Finding the pressure that sets the density of In5Ni2Ag2Bi (P3m1)

Goal: find the pressure that gives In5Ni2Ag2Bi (P3m1) a density of 9.37 g/cm³, to within 0.01 g/cm³. Each run is an LDA calculation in CP2K. We can only run the calculations at 0, 0.5, 1, 1.5 and 2 GPa.

First run: 2 GPa, giving 9.43 g/cm³. The value so far is too high. Since pressure raises the density, the next setting is 1 GPa. It gives 9.31 g/cm³. The linear estimate is about 1.50 GPa. We use 1.5 GPa, the nearest setting, and obtain 9.37 g/cm³. This lies within the tolerance of the target. The search took three runs.